The search covers 11 crystals that contain palladium. Target: a bulk modulus of 30 GPa, within 6 GPa. Each run is one PET-OMat-S calculation in UPET 0.3.1 for one candidate.

The table lists the volume per atom for each candidate. These values come from earlier calculations.

| candidate | volume per atom (Å³) |
|---|---|
| Co3Pd (P-6m2) | 12.15 |
| PdPtGe2 (Pmc2_1) | 16.75 |
| PdPtIr2Si4 (Pm) | 14.90 |
| Rb4PdPtC4 (P-3m1) | 27.24 |
| LiPd2Sn (Heusler) | 16.00 |
| FePd3 (P4/mmm) | 14.58 |
| ZrPdTe2S2 (P2/m) | 24.23 |
| ZrHfTiPdSi4 (Pm) | 16.23 |
| ScTaPd2Si2 (R3m) | 18.03 |
| Fe9CoPdPt (Pm) | 12.57 |
| Ni3Pd (I4/mmm) | 12.00 |

Earlier results for crystals that contain palladium give a useful rule. A larger volume per atom mostly comes with a lower bulk modulus. So the volume per atom guides the choice. We calculate Co3Pd first. It gives 179 GPa. Since the result is too high, we choose a crystal with a larger volume per atom. This is ZrPdTe2S2, at 24.23 Å³. Its result is 34 GPa. So this is the crystal we were looking for.